For BC2N (P222_1), which biaxial strain in the (010) plane gives a minimum optical phonon frequency of 693.7 cm⁻¹? Within 0.5 cm⁻¹ is close enough. Calculations with PBEsol in the unnamed plane-wave code will tell. The available settings are -2.4, -1.6, -0.8 and 0 %. No others can be run.

A first calculation at -0.8 % gives 691.0 cm⁻¹. That is too low. One run cannot show which way to go, so we try a second setting, at -2.4 %. It gives 696.9 cm⁻¹.

From the last two runs, a linear estimate gives roughly -1.53 %. The closest setting we can use is -1.6 %. There the value is 694.0 cm⁻¹. That is close enough to 693.7 cm⁻¹. The search stops after three runs.